At what biaxial strain in the (001) plane is the mean nearest-neighbour distance of VWN2 (Pmm2) equal to 2.115 Å, within 0.001 Å? We answer with PBEsol runs in GPAW. Only the settings 0, +0.8, +1.6 and +2.4 % can be used for runs.

Run 1, at 0 %, gives 2.109 Å. Because stretching a crystal usually moves its atoms apart, a result that is too low calls for +1.6 % next. It gives 2.119 Å. A linear estimate gives about +0.96 %. The nearest setting that can be run is +0.8 %. It gives 2.115 Å. This lies within the tolerance, so the search ends after three runs.